Finding the pressure at which Mg3Al2O6 (R3m) reaches a target lattice parameter c

The lattice parameter c of Mg3Al2O6 (R3m) should come to 40.0348 Å, within 0.0500 Å. Calculations in SIESTA with PBE+D3 show at which pressure this happens. Runs are possible only at 0, 4, 8 and 12 GPa.

A run at 0 GPa opens the search with 40.7159 Å. The current result is too high. It is known that pressure usually shortens the lattice parameters. This points to 4 GPa, which gives 40.3703 Å. The last two runs, joined by a straight line, point to about 7.9 GPa. The next run, at 8 GPa, the nearest available setting, gives 40.0414 Å. This meets the target of 40.0348 Å within the tolerance, and the search stops.